## Crystals that contain selenium screened by density

Of 11 crystals that contain selenium, one with a density of 5.227 g/cm³, within 0.100 g/cm³, is sought. Each candidate is calculated in turn with MACE-MPA-0 in MACE 0.3.16.

Known in advance, the mean atomic mass of every candidate:

```
candidate            mean atomic mass (u)
Al2TeSe (Fmmm)                         65
Cu2SeO5 (C2/m)                         36
SnPb6Se7 (I4/mmm)                     137
Mg2CdSnSe4 (P4/mmm)                    74
Cd2Pb3Te4Se (R-3m)                    144
CuSe (P6_3/mmc)                        71
KNi2Se2 (I4/mmm)                       63
Mg3Hg2Se5 (I-4m2)                      87
Cd4Te3Se (P-43m)                      114
ZnSe (R3m)                             72
CaZrSeO2 (P4/mmm)                      48
```

Among crystals that contain selenium, a higher mean atomic mass has mostly gone with a higher density in earlier results. The choice of candidate follows this trend.

For Cd2Pb3Te4Se, the first candidate, the density is 7.553 g/cm³. The result exceeds the target. Next: ZnSe, whose mean atomic mass is lower (72 u). Result: 5.043 g/cm³. Linear estimate from the last two results: mean atomic mass about 77 u. Closest remaining candidate: Mg2CdSnSe4, at 74 u. Result: 5.250 g/cm³. This meets the target of 5.227 g/cm³, so the search ends with this crystal.